For W3MoO12 (R-3), we look for the biaxial strain in the (0001) plane that gives a density of 6.304 g/cm³ within 0.010 g/cm³, using PET-OMat-S calculations in UPET. The setup permits runs at -1.5, -1, -0.5 and 0 %. No intermediate or further settings enter the calculation.

We begin with a run at 0 %. It gives 6.121 g/cm³. The current value is too low. Since stretching a crystal usually lowers its density, the search moves to -1 %, which gives 6.310 g/cm³. The value falls within the tolerance. We stop the search. The runs bracket 6.304 g/cm³, and interpolation places it at approximately -0.968 %.